Finding the pressure at which Mg3ZnO4 (Pm-3m) reaches a target lattice parameter a

Goal: find the pressure that gives Mg3ZnO4 (Pm-3m) a lattice parameter a of 4.091 Å, to within 0.007 Å. Method: PBEsol in the unnamed code. The available settings are 0, 5, 10, 15 and 20 GPa. No other values can be run.

Starting at 5 GPa gives 4.189 Å. We try 10 GPa next, because the value is too high and pressure usually shortens the lattice parameters. The run gives 4.153 Å.

The last two runs define a straight line. It meets the target at roughly 18.6 GPa. At 20 GPa, the nearest setting, we get 4.092 Å. This meets the target of 4.091 Å. The search took three runs.

For reference, the full list of runs follows. They are in the order they were done.

| pressure (GPa) | a (Å) |
|---|---|
| 5 | 4.189 |
| 10 | 4.153 |
| 20 | 4.092 |